# Finding the biaxial strain in the (10-10) plane that gives InN (wurtzite) the wanted density

The question here is at which biaxial strain in the (10-10) plane the density of InN (wurtzite) reaches 6.67 g/cm³, within 0.01 g/cm³. Calculations with PBE in Quantum ESPRESSO are used to answer it. Calculations can be run only at the following settings: -0.75, 0, +0.75 and +1.5 %.

At 0 %, the first calculation gives 6.69 g/cm³. The value so far is too high. Since stretching a crystal usually lowers its density, the next run moves to +0.75 %, which gives 6.63 g/cm³. Between 0 % and +0.75 %, two adjacent settings, the result passes through 6.67 g/cm³, yet neither setting lands within the tolerance. The closest result is 6.69 g/cm³, from 0 %. A linear estimate places 6.67 g/cm³ at roughly +0.25 %.